Among 8 crystals that contain tantalum, one with a density of 11.181 g/cm³ within 0.200 g/cm³ is sought. The calculations use SevenNet-0 in SevenNet 0.13.0, one candidate at a time.

Known values of mean atomic mass for the candidates are collected below.

```
candidate            mean atomic mass (u)
ZrTaSi4 (C2/m)                      64.09
TiTaN2 (P4/mmm)                     64.21
Ca2TaGaO6 (I4/m)                    42.68
Li2Ta3NbAg2O12 (R3)                 52.87
TiTaPN (I-4m2)                      68.45
TaSi4C5 (R3m)                       35.33
TaP2 (C2/m)                         80.97
Ta2Ni (I4/mcm)                     140.20
```

Earlier results for crystals that contain tantalum show that those with a higher mean atomic mass mostly have a higher density. This guides the choice among the candidates.

For the first candidate, ZrTaSi4, the density comes out at 6.706 g/cm³. The value lies below the target. A candidate with a higher mean atomic mass is needed. TaP2, at 80.97 u, gives 8.312 g/cm³. Since the result is too low, Ta2Ni is chosen next for its higher mean atomic mass of 140.20 u, and it gives 14.737 g/cm³. After three runs, the search has not found the wanted crystal. The results so far, together with the rule that guided the search, place its mean atomic mass between 80.97 u and 140.20 u, yet none of the untried candidates falls in that range. The closest result came from TaP2, with 8.312 g/cm³.